Screening crystals that contain oxygen by mean nearest-neighbour distance

The task is to pick from 11 crystals that contain oxygen the one whose mean nearest-neighbour distance is 1.502 Å, to within 0.020 Å. Each candidate in turn is calculated with r2SCAN, using VASP 6.6.1.

We already have the mean atomic mass for all candidates. The table lists it.

\begin{tabular}{lrr}
\hline
candidate & structure & mean atomic mass (u) \\
\hline
BaSrZrTiO6 & P4mm & 46.0 \\
Hf2Al2O7 & C2/m & 47.5 \\
Zr2HfTiO8 & I-42m & 44.7 \\
VBO3 & R-3c & 21.9 \\
Ti2InAgO6 & I-42m & 41.4 \\
SrCuO2 & Cmcm & 45.8 \\
HfIn4Si2GeO14 & Cm & 45.0 \\
TaVO4 & Pmmm & 49.3 \\
MgCO3 & R-3c & 16.9 \\
LaYH2O4 & P-1 & 36.7 \\
InCuO & Cmme & 64.8 \\
\hline
\end{tabular}

For crystals that contain oxygen, earlier results show that a higher mean atomic mass mostly goes with a larger mean nearest-neighbour distance. This guides the choice. The first calculation, for Zr2HfTiO8, gives a mean nearest-neighbour distance of 1.983 Å. Since the value is too high, the next candidate has a lower mean atomic mass. That is VBO3, with 21.9 u. Its result is 1.510 Å. The target was 1.502 Å, and this crystal meets it. We stop after two runs.